Finding a wanted band gap among crystals that contain tin

The aim is to find which of 13 crystals that contain tin has a band gap of 1.665 eV, within 0.100 eV. The band gap is calculated with PBE in CP2K, one candidate at a time. Before these calculations, the structures had been relaxed with LDA.

The table lists each candidate together with its mean atomic mass, which is already known.

| candidate | structure | mean atomic mass (u) |
|---|---|---|
| Mn2MoSnO7 | Cm | 40 |
| Mg2Ti3SnO10 | Cm | 29 |
| ZrSnPb2S2O4 | I4/m | 75 |
| TiSnPb2O6 | P4/mmm | 68 |
| GeSn | wurtzite | 96 |
| Si3Sn | P-4m2 | 51 |
| Ba6SnPbO2 | P4/mmm | 118 |
| ZrSnPb2O6 | P4/mmm | 72 |
| Si2SnO6 | C2 | 30 |
| K2Sn2Se5 | C2/c | 79 |
| In2CuIrSn2 | R-3m | 120 |
| Si2GeSn | Pmma | 62 |
| Ti3SnO8 | C2/m | 33 |

In earlier results for crystals that contain tin, those with a higher mean atomic mass mostly had a smaller band gap. The search relies on this trend when choosing candidates.

The search begins with Si2GeSn, and the calculation gives 0.000 eV.

The result lies below the target, so the search turns to Si2SnO6, whose mean atomic mass of 30 u is lower. Its calculated value is 3.581 eV.

A straight line fitted to the previous two results reaches the target at a mean atomic mass of about 47 u. Of those not yet calculated, Si3Sn (51 u) comes nearest and yields 0.214 eV.

The last two results, joined by a straight line, indicate a mean atomic mass of about 42 u. The next candidate is therefore Mn2MoSnO7, whose mean atomic mass of 40 u is closest, and the calculation gives 0.478 eV.

Since the result is below the target, a crystal with a lower mean atomic mass is chosen next. This is Ti3SnO8, whose mean atomic mass is 33 u, and its result is 1.755 eV.

This crystal meets the target of 1.665 eV within the tolerance, and the search ends after five runs.